Finding a crystal with a target work function among films with (101) faces

This section identifies a crystal among 12 films with (101) faces whose work function equals 4.31 eV within 0.07 eV. Each candidate is calculated in turn with r2SCAN in VASP.

The table below gives the mean nearest-neighbour distance of every candidate from earlier calculations.

| candidate | crystal structure | film | mean nearest-neighbour distance (Å) |
|---|---|---|---|
| TlNi2S2(101) | I4/mmm | 10.7 Å | 2.341 |
| RhPb2(101) | I4/mcm | 6.6 Å | 2.756 |
| NiMo2(101) | I4/mcm | 9.2 Å | 2.443 |
| Hf2Ge(101) | I4/mcm | 8.2 Å | 2.748 |
| BaRu2As2(101) | I4/mmm | 7.8 Å | 2.602 |
| Zr2Rh(101) | I4/mcm | 10.5 Å | 2.682 |
| Al3Ru2(101) | I4/mmm | 6.0 Å | 2.489 |
| PtO(101) | P4_2/mmc | 8.0 Å | 2.010 |
| CuO(101) | P4_2/mmc | 15.1 Å | 1.896 |
| BaCu2As2(101) | I4/mmm | 7.9 Å | 2.559 |
| TiNiSi4(101) | P4/mmm | 12.6 Å | 2.365 |
| KNi2Se2(101) | I4/mmm | 3.7 Å | 2.464 |

The choice of candidates follows a trend seen in earlier results for films with (101) faces. In these, a larger mean nearest-neighbour distance usually comes with a smaller work function.

NiMo2(101) comes first, with a calculated work function of 4.57 eV.

This is too high, so we turn to a crystal with a larger mean nearest-neighbour distance: BaRu2As2(101), with a mean nearest-neighbour distance of 2.602 Å, gives 4.15 eV.

A straight line through the last two results puts the target at a mean nearest-neighbour distance of about 2.541 Å. Of the remaining candidates, BaCu2As2(101) comes closest (2.559 Å) and gives 4.39 eV.

The search ends here without a match. Taken together with the rule that guides the search, the results so far place the wanted crystal at a mean nearest-neighbour distance between 2.559 Å and 2.602 Å, yet none of the untried candidates lies in that range. The closest result is that of BaCu2As2(101), with 4.39 eV.